The volume per atom of CsGa7 (R-3m) should come to 22.074 Å³, within 0.020 Å³. Calculations in CP2K with LDA show at which strain along [0001] under uniaxial stress this happens. Runs are possible only at -1, 0, +1 and +2 %.

The first run, at 0 %, gives 21.933 Å³.

Because stretching a crystal usually gives it more volume, a value that is too low calls for a step toward +1 %. That run yields 22.087 Å³. With this result inside the tolerance, the search ends. It takes two runs in all.